We need the pressure that brings the mean nearest-neighbour distance of VB2 (P6/mmm) to 1.888 Å, within 0.001 Å. Runs are made with PBEsol in Quantum ESPRESSO 7.5. Results can be obtained only for 0, 5, 10 and 15 GPa.

At 0 GPa, the first calculation gives 1.907 Å. It is known that pressure usually brings the atoms closer together. The value is too high, so 10 GPa is the next setting. It gives 1.888 Å. This falls within the tolerance, and the search is done.